# Locating the biaxial strain in the (100) plane that yields a desired mean nearest-neighbour distance for TaNbAsP (Imm2)

Using CP2K 2026.2 with PBEsol, we search for the biaxial strain in the (100) plane that brings the mean nearest-neighbour distance of TaNbAsP (Imm2) to 2.5443 Å within 0.0006 Å. Calculations are available only at -0.5, 0, +0.5 and +1 %.

A first calculation at 0 % returns 2.5456 Å.

The value obtained so far is too high. It is known that stretching a crystal usually moves its atoms apart, so the search moves to -0.5 % and obtains 2.5424 Å.

Between the neighbouring settings -0.5 % and 0 %, the results enclose the target of 2.5443 Å without either falling inside the tolerance. The best available value is 2.5456 Å, obtained with 0 %. Interpolating linearly, the target would be reached at about -0.20 %.